The aim is the pressure that brings the density of BaZrN2 (P4/nmm) to 5.8 g/cm³, within 0.1 g/cm³. Calculations with BLYP in the unnamed plane-wave code answer this. Calculations are available only at 0, 4, 8, 12 and 16 GPa.

The first run, at 0 GPa, gives 5.6 g/cm³. Because pressure raises the density, a value that is too low calls for 4 GPa. This gives 5.8 g/cm³. This is within tolerance of the target, and the search ends.